### The minimum direct gap of As2Te3 (C2/m) as a function of number of layers

The aim was to find the number of layers at which the minimum direct gap of As2Te3 (C2/m) came to 0.51 eV, within 0.02 eV. The runs used PBE+D3(BJ) in the unnamed plane-wave code. Only a fixed set of settings was available for the simulations: 1, 2, 3 and 4 layers.

The initial run was made at 3 layers and gave 0.55 eV.

The value was above the target, but one run gave no direction, so the next was made at 1 layer, giving 0.85 eV.

Since the last step had gone the wrong way, a run at 4 layers, on the opposite side, followed. It gave 0.50 eV.

This result fell within the tolerance, so no further runs were needed. In all, the search took three runs.